This section searches 12 crystals of space group P2_1/m for a volume per atom of 13.4 Å³, within 0.2 Å³. Calculations are done individually with SevenNet, using SevenNet-l3i5.

The following table lists the candidates with their mean atomic masses, which are known beforehand.

```
candidate  mean atomic mass (u)
Pd2SiGe                      78
CoPtSi2                      78
WMoSi4                       65
Zr2SiGe                      71
NiPtGe2                     100
NiPdSi2                      55
SiGeSnN4                     39
Pb4TeSe2S                   143
Pt2SiGe                     123
PbSO3                        57
Ge2SnN4                      46
Ni2SiGe                      55
```

Earlier results for crystals of space group P2_1/m show that those with a higher mean atomic mass mostly have a larger volume per atom. This guides the choice of candidates.

First run: PbSO3, with a volume per atom of 15.6 Å³.

The result exceeds the target. The next candidate has a lower mean atomic mass: Ge2SnN4 (46 u), which gives 14.2 Å³.

A straight line through the last two results puts the target at a mean atomic mass of about 40 u. Of the remaining candidates, SiGeSnN4 comes nearest (39 u), and it gives 13.4 Å³.

With this result the target of 13.4 Å³ is met. This is the crystal sought.